## Finding the right minimum direct gap among crystals of three elements

Our candidates are 9 crystals of three elements. The goal is a minimum direct gap of 1.5 eV, within 0.1 eV. Each calculation uses PBE+D3(BJ) in VASP 6.6.1 and covers one crystal. We did not relax the structures with the same method. That step was done with PBE. The table below gives the known mean atomic mass of each candidate.

```
candidate        mean atomic mass (u)
K3GaS3 (P2_1/c)                  40.5
CuAg3I4 (R-3m)                  111.8
Al5As2P3 (R3m)                   37.8
AlGaO3 (R-3c)                    28.9
Al3PN2 (Cmc2_1)                  23.3
GaAlAs2 (R3m)                    61.6
Cd4SeS3 (P3m1)                   78.1
MgCd3S4 (Amm2)                   61.2
LiBiI4 (Imma)                   120.6
```

Among crystals of three elements, a higher mean atomic mass mostly goes with a smaller minimum direct gap, according to earlier results. That helps us pick the next candidate. Our first calculation is for Al3PN2. It gives 2.6 eV. This is too high, so we go to a crystal with a higher mean atomic mass. That is MgCd3S4, with 61.2 u. Its result is 1.5 eV. It meets the target within the tolerance. We have found our crystal.